Which of these 13 crystals of four elements has a mean nearest-neighbour distance of 1.9630 Å, within 0.0300 Å? The mean nearest-neighbour distance is calculated for one candidate at a time with SevenNet-l3i5+D3(BJ) in SevenNet 0.13.0. The table below gives the mean atomic mass of each candidate, which is known beforehand.

```
candidate,structure,mean atomic mass (u)
SiGe2Sn3N8,Pm,45.8
BaSrTi2O6,Pmm2,41.7
BaSrZr2O6,Amm2,50.3
AlGaIn2Sb4,Cm,101.7
ScAlB2N4,P-42m,18.7
Cd3Bi2S2Cl8,C2/m,73.5
LaLuAl2O6,R32,46.4
BaTi2PbO6,Amm2,53.6
Al3InSbAs3,Cm,67.8
Y4Hf3TiO14,R-3m,52.9
AlGaIn2O6,P-3m1,42.2
ZnGaTlO4,R3m,57.6
GaIn2Se2S,Cm,81.6
```

Earlier results for crystals of four elements show that those with a higher mean atomic mass mostly have a larger mean nearest-neighbour distance. We use this to choose the next candidate.

We start with ZnGaTlO4 and get 2.0169 Å.

That is too high, so next is a crystal with a lower mean atomic mass. This is Y4Hf3TiO14, at 52.9 u, and it gives 2.0845 Å.

Y4Hf3TiO14 went the wrong way, which shows that the mean atomic mass alone does not settle it. Since the result is too high, we turn to SiGe2Sn3N8, which has a lower mean atomic mass (45.8 u). It gives 1.8748 Å.

By a linear estimate, the target needs a mean atomic mass of about 48.8 u. Among the remaining crystals, BaSrZr2O6 is closest at 50.3 u. Its result is 2.2299 Å.

The last result sits above the target. Next comes LaLuAl2O6, with its lower mean atomic mass of 46.4 u, and it gives 1.9777 Å.

This crystal meets the target, and we stop.